**Target formation energy in crystals of space group Amm2**

Among 9 crystals of space group Amm2, one with a formation energy of -1.4589 eV/atom, within 0.0900 eV/atom, is sought. The formation energy is obtained with PBEsol in VASP, one candidate per run. The table lists the mean nearest-neighbour distance of each candidate, taken from earlier calculations.

```json
[
  {"candidate": "Zr2HfVO8", "mean nearest-neighbour distance (Å)": 2.002},
  {"candidate": "WMoO5", "mean nearest-neighbour distance (Å)": 1.898},
  {"candidate": "Pd2Pt3RuSi3", "mean nearest-neighbour distance (Å)": 2.416},
  {"candidate": "Ti3Ni5", "mean nearest-neighbour distance (Å)": 2.447},
  {"candidate": "Mg14GaMo", "mean nearest-neighbour distance (Å)": 2.991},
  {"candidate": "TlSn2SbO6", "mean nearest-neighbour distance (Å)": 2.102},
  {"candidate": "BaCdPb2", "mean nearest-neighbour distance (Å)": 3.204},
  {"candidate": "CsNbO3", "mean nearest-neighbour distance (Å)": 2.065},
  {"candidate": "Ti2CoNi3Si6", "mean nearest-neighbour distance (Å)": 2.336}
]
```

Among crystals of space group Amm2, a larger mean nearest-neighbour distance has mostly gone with a higher formation energy in earlier results. The choice of candidates follows this trend. CsNbO3 is calculated first and gives -2.4821 eV/atom. The value falls short of the target, so the search moves to a larger mean nearest-neighbour distance. Pd2Pt3RuSi3, at 2.416 Å, gives -0.6531 eV/atom. On a linear estimate, the target corresponds to a mean nearest-neighbour distance of about 2.261 Å. Among the candidates not yet tried, Ti2CoNi3Si6 is closest with 2.336 Å. Its result is -0.5192 eV/atom. The rule of thumb fails for Ti2CoNi3Si6, whose result lies further from the target. The mean nearest-neighbour distance is thus not decisive on its own, and further candidates are calculated. Since the value is above the target, a crystal with a smaller mean nearest-neighbour distance is chosen next. This is TlSn2SbO6 (2.102 Å), which gives -1.4000 eV/atom. With this result the target of -1.4589 eV/atom is met, and the search stops after four runs.